## Matching a required minimum direct gap within a set of crystals of space group R3m that contain phosphorus

This record addresses the following question: which of 12 crystals of space group R3m that contain phosphorus has a minimum direct gap of 2.01 eV, within 0.06 eV? The minimum direct gap is calculated for one candidate at a time with PBEsol in VASP. Earlier calculations give the following values of formation energy for the candidates.

| candidate | formation energy (eV/atom) |
|---|---|
| Ga3InP4 | -0.3285 |
| ZnInPS | -0.4442 |
| Al3GaIn3P7 | -0.3608 |
| AlIn3As2P2 | -0.2438 |
| CaPCN | -0.4127 |
| Al4As3P | -0.4631 |
| Al2Ga2AsP3 | -0.4559 |
| Sc3PO7 | -3.2400 |
| AlIn4AsP4 | -0.2498 |
| B7Sb4P3 | 0.1820 |
| Al3In2AsP4 | -0.3847 |
| Al4GaP5 | -0.5388 |

The search draws on a tendency seen in earlier results for crystals of space group R3m that contain phosphorus, where those with a higher formation energy mostly have a smaller minimum direct gap.

Sc3PO7 is taken first. Its minimum direct gap comes out as 4.92 eV. To bring the result down, a crystal with a higher formation energy is chosen, namely Al4GaP5 at -0.5388 eV/atom, and it yields 2.10 eV. On a straight line through the last two points, the target corresponds to a formation energy of approximately -0.4526 eV/atom. The nearest remaining crystal, Al2Ga2AsP3 (-0.4559 eV/atom), gives 1.43 eV. Too low, so the search moves to a lower formation energy. Al4As3P, with -0.4631 eV/atom, gives 2.00 eV. The search therefore ends with this crystal, having required four runs in total.